This search aims to find which of 12 crystals that contain tellurium reaches a transverse speed of sound of 1.9 km/s, to within 0.1 km/s. The calculations use MACE-MPA-0 in MACE, one crystal after another.

For every candidate, the mean atomic mass is known in advance and given in the following table.

```
candidate,structure,mean atomic mass (u)
In3Te4,Fd-3m,122.12
SnPb3Te4,Cmmm,156.34
CrCoTeSe,P3m1,79.38
Li2Ga2TeS3,C2,47.14
ZnCu2GeTe4,Aem2,96.94
Ta3Te4,P6_3/m,150.46
Cd3Hg2Te3Se2,R3m,127.92
CdPb3Te2Se2,P2_1/m,143.39
Pb4TeS3,Pm-3m,131.57
GeSnBi4Te8,C2/m,146.29
Mg2ZnHgTe4,I-42m,103.12
Zn6TeS5,P3m1,56.68
```

Past results for crystals that contain tellurium suggest that a higher mean atomic mass mostly comes with a lower transverse speed of sound. The search leans on that tendency when picking candidates. The calculation begins with Pb4TeS3 and returns 1.7 km/s. Being too low, the result points towards a lower mean atomic mass, so Mg2ZnHgTe4 is tried next. Its mean atomic mass is 103.12 u, and it yields 1.7 km/s. That is too low, so the next candidate should have a lower mean atomic mass: CrCoTeSe, with 79.38 u. It gives 1.9 km/s. That is within the tolerance, so this crystal is the one the search was looking for, found after three runs.